The aim is to find the biaxial strain in the (001) plane at which the density of ZnAg6Si (Pmm2) reaches 8.983 g/cm³, within 0.008 g/cm³. This is determined by calculations with PET-OMat-S in UPET 0.3.1. No settings other than 0, +0.75, +1.5 and +2.25 % are accessible in the calculations.

The first setting tested was +2.25 %, giving 8.831 g/cm³.

It is known that stretching a crystal usually lowers its density. Because the current value is too low, +1.5 % was chosen next, and it yielded 8.884 g/cm³.

A linear estimate from the last two results places the target near +0.10 %. The closest available setting is 0 %, which gave 8.987 g/cm³.

This is within the tolerance of the target, and the search was ended after three runs.

The sequence of runs is reproduced in the table that follows.

```
strain (%)  density (g/cm³)
2.25                  8.831
1.5                   8.884
0                     8.987
```